Calculations with PBE in the unnamed code locate the strain along [110] under uniaxial stress that brings the volume per atom of SrZrO3 (I4/mcm) to 13.986 Å³, within 0.010 Å³. Values exist only at -3, -2, -1 and 0 %, with no intermediate settings.

The search starts at 0 %, with 14.169 Å³.

It is known that stretching a crystal usually gives it more volume. As the value obtained so far is too high, -1 % is chosen next and yields 14.080 Å³.

A straight line through the last two runs reaches the target at about -2.1 %, and the nearest available setting, -2 %, gives 13.992 Å³.

As this lies within the tolerance, no further runs are needed. The search took three runs.